**The biaxial strain in the (0001) plane at which GaInP2 (P3m1) has the wanted in-plane stress**

I looked for the biaxial strain in the (0001) plane at which the in-plane stress of GaInP2 (P3m1) hits -2.082 GPa (tolerance 0.400 GPa), using GFN1-xTB in tblite. Runs are only available at -3, -1.5, +1.5 and +3 %.

First run at +3 %, result 3.716 GPa. More stretching needs more tensile stress. With the current value too high, that points to +1.5 %, and the run there gives 1.953 GPa. A linear estimate from the last two runs points to about -1.9 %, so I ran the nearest setting, -1.5 %: -2.152 GPa. That meets the target of -2.082 GPa within the tolerance, so no further runs are needed.

The table lists every run from above in the order it was made.

```
strain (%)  in-plane stress (GPa)
3                           3.716
1.5                         1.953
-1.5                       -2.152
```